**Lattice parameter b of HfSn3O8 (P2) as a function of pressure**

This record follows a search for the pressure that brings the lattice parameter b of HfSn3O8 (P2) to 5.688 Å, within 0.010 Å. All runs used PBEsol in VASP 6.6.1. Results can be looked up for the settings 0, 3, 6 and 12 GPa, but not for any intermediate setting.

Starting at 0 GPa, we obtain 5.727 Å.

We know that pressure usually shortens the lattice parameters. With the value too high, the next run uses 6 GPa and gives 5.637 Å.

The last two runs, joined by a straight line, point to about 2.6 GPa. The nearest available setting is 3 GPa. It gives 5.684 Å.

This is within the tolerance, so the search stops here.